Which strain along [001] under uniaxial stress brings the density of Pt (fcc) to 21.494 g/cm³, within 0.004 g/cm³? PBEsol calculations in ABINIT 10.8.3 give the answer. We can run at -3.6, -2.4, -1.2 and 0 % only.

At 0 %, the first run gives 21.421 g/cm³. Stretching a crystal usually lowers its density. With the current value too low, the next setting is −1.2 %, which yields 21.457 g/cm³. Drawing a straight line through the last two results puts the target near −2.4 %. The closest available setting is −2.4 %, which gives 21.482 g/cm³. The step helped but was too small, so −3.6 % is tried next and gives 21.502 g/cm³. The target of 21.494 g/cm³ falls between the results for −3.6 % and −2.4 %, and neither is close enough. The best available is −3.6 %, with 21.502 g/cm³. Interpolating linearly between the two gives about −3.1 %.